Tuning the minimum direct gap of Al4SbAs3 (P-43m) by biaxial strain in the (001) plane

At what biaxial strain in the (001) plane does the minimum direct gap of Al4SbAs3 (P-43m) equal 0.62 eV to within 0.01 eV? This is determined by PBEsol calculations in GPAW 26.7.0. The set of permitted settings is restricted to 0, +0.75, +1.5 and +2.25 %.

A first calculation at 0 % returns 0.66 eV. An extreme setting was used first and gave a value above the target. The search is thus confined to the settings on the opposite side, of which +1.5 % is taken next. It yields 0.57 eV.

A straight line through the two most recent runs puts the target at roughly +0.67 %. The next run uses +0.75 %, the closest possible setting, and yields 0.62 eV. The tolerance is met, and no further runs are needed. The search took three runs.